### Tuning the distance to the site's neighbours of Se (P3_121) by share of Se replaced by Al

Search over share of Se replaced by Al for Se (P3_121). Goal: distance to the site's neighbours = 2.619 Å within 0.008 Å. Runs: rVV10, the unnamed code. Runs are available only at 0, 3.7, 5.56 and 11.11 %.

Run 1, at 3.7 %: 2.535 Å.

Too low. One run does not show the direction, so a second run at 5.56 %: 2.537 Å.

Right direction, not far enough. Next at 11.11 %: 2.618 Å.

That meets the tolerance. No further runs needed.

The runs so far are listed below in chronological order.

| share replaced (%) | mean distance to neighbours (Å) |
|---|---|
| 3.7 | 2.535 |
| 5.56 | 2.537 |
| 11.11 | 2.618 |